Which of 8 crystals of space group P-42m that contain oxygen has a band gap of 3.931 eV, to within 0.100 eV? We calculate the band gap for one candidate at a time, using r2SCAN in GPAW 26.7.0.

For each candidate, the formation energy has been calculated before, and we gather these values in the table below.

```
candidate    formation energy (eV/atom)
Zr3HfO8                          −3.746
Ba3CaZr4O12                      −3.557
NaAgO                            −0.667
ZrHf3O8                          −3.749
ZrTi3O8                          −3.321
ZrHf2MoO8                        −3.290
BaCa3Zr4O12                      −3.533
ZrHf2TiO8                        −3.639
```

Earlier results for crystals of space group P-42m that contain oxygen show that formation energy and band gap mostly move in opposite directions, so that a higher formation energy tends to go with a smaller value of band gap. We use this to guide the choice among the candidates. The first candidate is Zr3HfO8, and its band gap comes out as 4.763 eV. Since the result is too high, we choose ZrHf2MoO8, whose formation energy of −3.290 eV/atom is higher. The calculation gives 1.861 eV. Joining the last two results by a straight line, we expect the target near a formation energy of −3.615 eV/atom. The closest remaining candidate is ZrHf2TiO8, at −3.639 eV/atom, which yields 3.858 eV. We have therefore found the crystal we were looking for, after three runs in total.